In this example we have 8 crystals that contain cobalt and want to find one whose formation energy is −0.121 eV/atom, within 0.020 eV/atom. The formation energy is calculated for one candidate at a time, using r2SCAN in VASP. The mean nearest-neighbour distance of each candidate is already known from earlier calculations, and the table below lists it.

| candidate | mean nearest-neighbour distance (Å) |
|---|---|
| LiCoAs (P4/nmm) | 2.4453 |
| MnCoRhGe (F-43m) | 2.5537 |
| Co4Pt5 (I4/mmm) | 2.5824 |
| Al2CoRh (P4/mmm) | 2.4962 |
| TaNbCo3Ru3 (P-4m2) | 2.6246 |
| Co2NiIrSi8 (C2/m) | 2.3035 |
| MnCo2Ge (Heusler) | 2.4627 |
| LuCo5 (P6/mmm) | 2.4766 |

We can let earlier results guide the search. Among crystals that contain cobalt, those with a larger mean nearest-neighbour distance have mostly also shown a higher formation energy. Our first choice is TaNbCo3Ru3. Its formation energy turns out to be −0.098 eV/atom. Since the result is too high, the next candidate should have a smaller mean nearest-neighbour distance. Co4Pt5, at 2.5824 Å, gives −0.122 eV/atom. That is close enough to −0.121 eV/atom, which makes this crystal the one we wanted. We needed two runs to find it.